I now ask what pressure brings the lattice parameter b of HfTeSe (C2/m) to 3.782 Å, allowing a tolerance of 0.007 Å. To find out, I carried out a series of r2SCAN+D3(BJ) calculations in the unnamed code. The available data are limited to the settings 0, 2, 4 and 6 GPa.

At 0 GPa, the starting point, the result is 3.871 Å.

It is known that pressure usually shortens the lattice parameters. With the current value too high, this points me towards 4 GPa, where the result is 3.779 Å.

With this result inside the tolerance, no further runs are needed. The search took two runs.